For LuInCu2 (Heusler), the pressure is sought at which a mean nearest-neighbour distance of 2.73 Å is obtained, with a tolerance of 0.01 Å. All runs were carried out with PET-MAD-S 1.6 in UPET. Runs can be carried out at 0, 5, 10 and 15 GPa and at no other settings.

The search is started at 0 GPa, which yields 2.81 Å. It is known that pressure usually brings the atoms closer together. With the value so far too high, 5 GPa was therefore calculated next, giving 2.77 Å.

The straight line through the two latest values crosses the target at roughly 10.0 GPa. Accordingly, 10 GPa is chosen as the nearest available setting, and 2.73 Å is obtained. Since the deviation from 2.73 Å is within the tolerance, this setting was accepted and the search was terminated after three runs.